# Which of the crystals of four elements has the wanted transverse speed of sound

The transverse speed of sound is to be 4.715 km/s, within 0.090 km/s, for one of 13 crystals of four elements. Candidates are calculated singly with SevenNet-l3i5, using SevenNet 0.13.0. For reference, earlier calculations provide the volume per atom of every candidate:

| candidate | structure | volume per atom (Å³) |
|---|---|---|
| Sc2GaInS6 | Cm | 22.31 |
| Sr2ZrNbO6 | P4/mmm | 14.22 |
| Sc2AlGaN4 | Cm | 10.49 |
| Al5GaSbAs5 | Pm | 24.82 |
| AlGaI6O18 | P3 | 15.13 |
| Lu2AlGaO6 | Cm | 12.03 |
| CoW3Si6Ge2 | C2/m | 13.75 |
| Ca2HfTeO6 | C2/m | 13.66 |
| HfZn4SnO8 | P2/m | 12.10 |
| Sc2Ge3Te3Se3 | C2/m | 25.61 |
| VNi2Pd3Si3 | Amm2 | 13.28 |
| NaYSn2O6 | P4/mmm | 13.23 |
| K2TaSbO6 | Fm-3m | 12.98 |

Earlier results suggest that, for crystals of four elements, a larger volume per atom usually comes with a lower transverse speed of sound, so we choose accordingly. Starting with Lu2AlGaO6, the calculated transverse speed of sound is 2.765 km/s. The value is too low. Moving to a smaller volume per atom, Sc2AlGaN4 (10.49 Å³) gives 4.698 km/s. This crystal therefore meets the requirement, which ends the search.